### Finding the share of W replaced by Mo that gives WSeS (single layer) a chosen band gap

Using GFN1-xTB in tblite, we look for the share of W replaced by Mo at which WSeS (single layer) has a band gap of 1.88 eV, give or take 0.04 eV. The available settings are 0, 25, 50, 75 and 100 %. Calculations at any other setting cannot be requested.

At 0 %, the first calculation gives 2.10 eV. With the first result too high and the first setting already at the edge of the range, there is only one direction left to search. Running 25 % next gives 1.89 eV. This meets the target within the tolerance, and the search is complete after two runs.